# Searching films with (110) faces for a target ionisation energy

Among 13 films with (110) faces, we look for one with an ionisation energy of 8.194 eV, within 0.200 eV. Each candidate is calculated in turn with r2SCAN in the unnamed plane-wave code. Previous calculations supply the following values of mean nearest-neighbour distance:

<table>
<tr><th>candidate</th><th>crystal structure</th><th>film</th><th>mean nearest-neighbour distance (Å)</th></tr>
<tr><td>SnSiO4(110)</td><td>C222_1</td><td>15.4 Å</td><td>1.68</td></tr>
<tr><td>ScPdSb(110)</td><td>half-Heusler</td><td>8.9 Å</td><td>2.66</td></tr>
<tr><td>InAs(110)</td><td>zinc blende</td><td>6.6 Å</td><td>2.63</td></tr>
<tr><td>AlAgSe2(110)</td><td>I-42d</td><td>8.5 Å</td><td>2.41</td></tr>
<tr><td>Ga2GeTe(110)</td><td>I-42d</td><td>16.8 Å</td><td>2.51</td></tr>
<tr><td>GeO2(110)</td><td>rutile</td><td>12.5 Å</td><td>1.84</td></tr>
<tr><td>KCl(110)</td><td>rock salt</td><td>15.8 Å</td><td>3.10</td></tr>
<tr><td>Cs2SiF6(110)</td><td>Fm-3m</td><td>12.5 Å</td><td>2.00</td></tr>
<tr><td>LiF(110)</td><td>rock salt</td><td>4.3 Å</td><td>1.94</td></tr>
<tr><td>Mg2C(110)</td><td>antifluorite</td><td>11.5 Å</td><td>2.29</td></tr>
<tr><td>NiWO4(110)</td><td>P2/c</td><td>10.6 Å</td><td>1.86</td></tr>
<tr><td>CdS(110)</td><td>zinc blende</td><td>14.4 Å</td><td>2.51</td></tr>
<tr><td>Ba2FeBiO6(110)</td><td>Fm-3m</td><td>5.8 Å</td><td>2.00</td></tr>
</table>

Among films with (110) faces, a larger mean nearest-neighbour distance has mostly gone with a lower ionisation energy in earlier results, and the search uses this. The first candidate is LiF(110), with an ionisation energy of 7.240 eV. The last value is too low. A smaller mean nearest-neighbour distance points to SnSiO4(110), at 1.68 Å, which gives 8.668 eV. A straight line through the last two results puts the target at a mean nearest-neighbour distance of about 1.77 Å. Of the remaining candidates, GeO2(110) comes nearest, with 1.84 Å, and it gives 8.268 eV. With a value this close to the target of 8.194 eV, this crystal is the answer, found after three runs.